Looking for the biaxial strain in the (11-20) plane that gives SrCe2PbO6 (R3) a volume per atom of 16.56 Å³ (within 0.03 Å³). Using MACE-MPA-0 in MACE 0.3.16. We can compute at -3, -2, -1 and 0 % and at no other settings.

Run 1, at -3 %, gives 16.18 Å³. So far the value is too low. We know that stretching a crystal usually gives it more volume. That points to -2 %, which gives 16.36 Å³. By a straight line through the last two points, the target lies at about -0.9 %. The run at -1 %, the closest setting available, gives 16.55 Å³. The result is within the tolerance. The search is finished after three runs.